Calculations with PBEsol in VASP were made, one candidate at a time, to find which of 9 crystals of space group C2/m reached a formation energy of −3.1621 eV/atom, within 0.1000 eV/atom. Values of the mean nearest-neighbour distance for all candidates came from earlier calculations and are shown below.

```
candidate,mean nearest-neighbour distance (Å)
NbW2Mo3,2.7269
La4B2O5,1.9336
FeNiB8,1.7531
Ti2SiGeO8,1.8466
CuAg,2.5683
Al4CuSnO8,1.8804
Ta2Nb3C5,2.2063
LiMnS2,2.3664
HfSiO4,1.7496
```

In selecting candidates, I relied on the trend found earlier for crystals of space group C2/m: those with a larger mean nearest-neighbour distance mostly showed a higher formation energy. Starting with La4B2O5, the formation energy was found to be −2.4670 eV/atom. The value exceeded the target, and HfSiO4, whose mean nearest-neighbour distance of 1.7496 Å was smaller, was calculated next. It gave −3.1349 eV/atom. The search therefore ended with this crystal, which came within the tolerance of the target.